We want the biaxial strain in the (001) plane at which Zr4HfNbN6 (Cm) has a strain normal to the plane of 2.02 %, to within 0.20 %, and we find it with r2SCAN calculations in VASP 6.6.1. Only -3, -1.5, +1.5 and +3 % are available as settings for the runs.

The search opens at −1.5 %, with a result of 1.05 %. With the current value too low, we can use a simple physical fact. A crystal that is stretched in a plane usually gets thinner across it. Following this, the search moves to −3 % and obtains 2.11 %. That is within the tolerance, so the search ends here after two runs.